## Search among crystals that contain carbon for a given Fermi velocity

Target: a Fermi velocity of 4.089 ×10⁵ m/s ± 0.200 ×10⁵ m/s. Candidates: 10 crystals that contain carbon. Method: rev-vdW-DF2, Quantum ESPRESSO, one candidate per run. Geometries were taken from a prior relaxation with PBE.

The candidates with their known mean atomic mass are as follows.

\begin{tabular}{lrr}
\hline
candidate & structure & mean atomic mass (u) \\
\hline
HfTaSiC & R3m & 100 \\
Hf2CN & P4/mmm & 96 \\
Ti2CN & P4/mmm & 30 \\
ZrWBC & R3m & 74 \\
TaNbSiC & R3m & 78 \\
TaWPC & P3m1 & 102 \\
NbWC2 & R-3m & 75 \\
TaNbC2 & R-3m & 74 \\
TaWCN & P3m1 & 98 \\
ZrTaSiC & R3m & 78 \\
\hline
\end{tabular}

For crystals that contain carbon, previous results show that the Fermi velocity is mostly lower where the mean atomic mass is higher. The next candidate is chosen with this in mind. The calculation of Hf2CN, as first candidate, yields 8.934 ×10⁵ m/s. Since the value lies above the target, HfTaSiC is chosen for its higher mean atomic mass of 100 u. Its result is 4.219 ×10⁵ m/s. This crystal meets the target of 4.089 ×10⁵ m/s, which concludes the search after two runs.